### Finding the thickness of a film with (001) faces that gives CsCl (rock salt) a prescribed minimum direct gap

The question to be answered is at which thickness of a film with (001) faces the minimum direct gap of CsCl (rock salt) reaches 5.617 eV, within 0.020 eV. It is answered by calculations with HSE06@PBE in GPAW. Before the values were computed, the structures were relaxed with PBEsol. It is assumed that runs are possible at 3.5, 6.9, 10.4 and 13.8 Å and at no other settings.

First, the calculation is carried out at 10.4 Å. The result is 5.943 eV.

This is too high, and from a single run the direction of the next step cannot be known. A second run is therefore made at 6.9 Å, giving 5.897 eV.

Since the last step did not go far enough, 3.5 Å is tried next, in the same direction. The result is 5.620 eV.

Since this lies within the tolerance, no further run is needed.